We search 11 crystals that contain lithium for an effective electron mass of 0.401 mₑ, with a tolerance of 0.020 mₑ, calculating one candidate at a time with PBE+D4 in CP2K 2026.2. Earlier calculations give the band gap of each candidate, as listed in the table below.

| candidate | structure | band gap (eV) |
|---|---|---|
| Li2O | antifluorite | 5.03 |
| K4LiGaF8 | C2/m | 4.67 |
| NaLiAg8Cl10 | P-1 | 1.28 |
| Li2Te | antifluorite | 2.42 |
| NaLiC2 | Imm2 | 3.69 |
| Li2AlGaO4 | Pc | 4.02 |
| LiAlO2 | R-3m | 6.40 |
| NaLiCO3 | C2/m | 4.40 |
| LiCl | rock salt | 6.46 |
| Li2Se | antifluorite | 2.94 |
| Li2S | antifluorite | 3.37 |

Earlier results for crystals that contain lithium show that those with a larger band gap mostly have a larger effective electron mass, and we use this to guide the choice. For Li2Te, the first candidate, the calculated effective electron mass is 0.349 mₑ. To bring the value up, we pick a crystal with a larger band gap: Li2S, at 3.37 eV. This gives 0.402 mₑ. This crystal meets the requirement, so no further candidates need to be checked.